## Finding the biaxial strain in the (001) plane that gives ReWSe2S2 (Pm) a desired mean nearest-neighbour distance

The aim here is to find the biaxial strain in the (001) plane at which ReWSe2S2 (Pm) has a mean nearest-neighbour distance of 2.4435 Å to within 0.0010 Å. We address this with PBE+D3(BJ) in VASP 6.6.1. Runs are available at 0, +1.5, +3 and +4.5 % and at no other settings.

A first run at 0 % returns 2.4322 Å.
The value so far is too low. Since stretching a crystal usually moves its atoms apart, the next run moved to +3 %, which gave 2.4410 Å.
Following a straight line through the two most recent runs, we expect the target around +3.9 %. At +4.5 %, the nearest available setting, we obtain 2.4470 Å.
None of the settings gives a result within the tolerance. The target, 2.4435 Å, falls between the results for +3 % and +4.5 %, which sit next to each other in the list. Of these, +3 % comes closer, with 2.4410 Å, while a straight-line estimate between the two gives about +3.6 %.